Which of 12 crystals that contain barium has a minimum direct gap of 3.067 eV, within 0.100 eV? The minimum direct gap is calculated with WC in FLEUR MaX-R8.1, one candidate at a time. Prior to these calculations, PBE was used to relax the structures.

Each candidate's mean atomic mass is known in advance and listed below.

```
candidate  structure  mean atomic mass (u)
BaPbO2        P4/mmm                    94
Ba2ZrHfO6     P4/mmm                    64
Ba2TaBiO6        R-3                    76
BaMg2Sb2       P-3m1                    86
BaCaO2        P4/mmm                    52
Ba2MgWO6       Fm-3m                    58
BaSrO2          R-3m                    64
Ba2ZrTiO6      Fm-3m                    51
Ba2SnPbO6       C2/m                    70
Ba2HfTiO6       Amm2                    60
BaCa2AsP        P4mm                    65
BaSrF4          R-3m                    50
```

The choice is guided by earlier results for crystals that contain barium: where the mean atomic mass is higher, the minimum direct gap is mostly smaller. With BaPbO2 as the starting point, the result is 0.678 eV. Too low. Turning to a lower mean atomic mass, the next candidate is Ba2TaBiO6 (76 u), which gives 2.575 eV. Drawing a straight line through the last two points suggests a mean atomic mass of roughly 71 u, so Ba2SnPbO6 (70 u) is next. It gives 0.363 eV. The result for Ba2SnPbO6 moved away from the target, against the rule of thumb, so mean atomic mass is not all that counts. The search goes on. With the value too low, BaSrF4 is tried next for its lower mean atomic mass of 50 u. Result: 6.623 eV. Linear estimate: a mean atomic mass near 61 u. The closest remaining candidate is Ba2HfTiO6 at 60 u, which yields 3.084 eV. That matches the target of 3.067 eV, so this is the crystal the search was looking for. Total: five runs.